Among 8 crystals that contain strontium, we want the one that reaches a formation energy of -2.4455 eV/atom, within 0.1000 eV/atom. We compute the formation energy with MACE-MPA-0 in MACE, one crystal after another.

We know the volume per atom of every candidate from earlier calculations. The table shows them.

```json
[
  {"candidate": "SrLi2Ta2O7", "structure": "I4/mmm", "volume per atom (Å³)": 12.36},
  {"candidate": "SrMg2", "structure": "P6_3/mmc", "volume per atom (Å³)": 31.49},
  {"candidate": "BaSrV2S6", "structure": "P-6m2", "volume per atom (Å³)": 21.59},
  {"candidate": "Sr4TaRhO8", "structure": "C2/m", "volume per atom (Å³)": 14.67},
  {"candidate": "Sr3SiSe", "structure": "P3m1", "volume per atom (Å³)": 35.34},
  {"candidate": "SrCaZrHfO6", "structure": "I-4", "volume per atom (Å³)": 13.78},
  {"candidate": "BaSrO4", "structure": "I422", "volume per atom (Å³)": 15.63},
  {"candidate": "SrCaZrTiO6", "structure": "P4/n", "volume per atom (Å³)": 12.95}
]
```

For crystals that contain strontium, earlier results tell us something useful: when the volume per atom is larger, the formation energy is mostly higher too. So we let the volume per atom steer the search.

1. Our first calculation, for SrCaZrHfO6, gives a formation energy of -3.4484 eV/atom.
2. Since we're below the target, we try BaSrV2S6, with its larger volume per atom of 21.59 Å³. It gives -1.3149 eV/atom.
3. A straight line through the last two results aims at a volume per atom near 17.45 Å³. So we run BaSrO4, whose volume per atom of 15.63 Å³ is the closest left, and get -1.8574 eV/atom.
4. That lands too high. We choose Sr4TaRhO8, which has a smaller volume per atom of 14.67 Å³, and get -2.6989 eV/atom.

The target is -2.4455 eV/atom, and the results plus the guiding rule place the wanted volume per atom somewhere between 14.67 Å³ and 15.63 Å³. When we check the candidates we have not run yet, none of them has a volume per atom in that band. The search therefore ends here, with Sr4TaRhO8 closest at -2.6989 eV/atom.